Target: a strain normal to the plane of -0.419 % (tolerance 0.090 %) for In2O3 (P3_121), adjusted through the biaxial strain in the (11-20) plane. Method: MACE-MPA-0, MACE. The computed settings are restricted to -1, -0.5, +0.5 and +1 %.

Starting at -0.5 %, the calculation gives 0.447 %. The value obtained so far is too high, and a crystal that is stretched in a plane usually gets thinner across it. The search therefore moved to +1 %, where the result is -0.901 %. The last two results, connected by a straight line, meet the target at about +0.46 %. At +0.5 %, the closest available setting, the result is -0.452 %. The result agrees with the target of -0.419 % within the tolerance, so no further runs were made.

All runs are summarized in the table below, in the sequence in which they were carried out.

| strain (%) | normal strain (%) |
|---|---|
| -0.5 | 0.447 |
| 1 | -0.901 |
| 0.5 | -0.452 |